Question: at which strain along [100] under uniaxial stress does the volume per atom of B3AsP2 (I-4m2) reach 12.12 Å³, within 0.01 Å³? Answered with PBEsol calculations in VASP. Runs are limited to -1, -0.5, 0, +0.5 and +1 %.

First run at 0 %: 12.22 Å³.

So far the result is too high. Because stretching a crystal usually gives it more volume, the search moves to -1 %. The result there is 12.12 Å³. That is near enough to 12.12 Å³, so the search ends after two runs.